At which pressure does the lattice parameter a of InCuSnO4 (Pmc2_1) reach 3.177 Å, within 0.002 Å? Calculations with r2SCAN in VASP 6.6.1 are used to answer this. Calculations are available at 0, 2.5, 5, 7.5 and 10 GPa and at no other settings.

The search opens with a run at 5 GPa, which gives 3.165 Å. So far the result is too low. It is known that pressure usually shortens the lattice parameters, and this points the search toward 0 GPa. The value there is 3.188 Å. A straight line through the last two runs reaches the target at about 2.4 GPa. The nearest available setting is 2.5 GPa, which gives 3.177 Å. Here the result agrees with the target of 3.177 Å to within the tolerance, and the search closes after three runs.